At which biaxial strain in the (111) plane does the Fermi velocity of GaCo (CsCl type) come to 2.608 ×10⁵ m/s, within 0.006 ×10⁵ m/s? Calculations with r2SCAN in VASP are used to answer this. Runs can be performed at -1.5, -0.75, 0, +0.75 and +1.5 %, and at no other setting.

The first run, at 0 %, gives 2.648 ×10⁵ m/s. Being too high, and with the direction not yet known from one run, the result calls for a second run at −0.75 %. This gives 2.670 ×10⁵ m/s. The linear estimate from the last two runs is about +1.36 %. The run is made at +1.5 %, the nearest available setting, and gives 2.572 ×10⁵ m/s. Linear estimation from the last two runs places the target near +0.67 %. The closest available setting, +0.75 %, gives 2.610 ×10⁵ m/s. The deviation from the target is within the tolerance. The search therefore ends.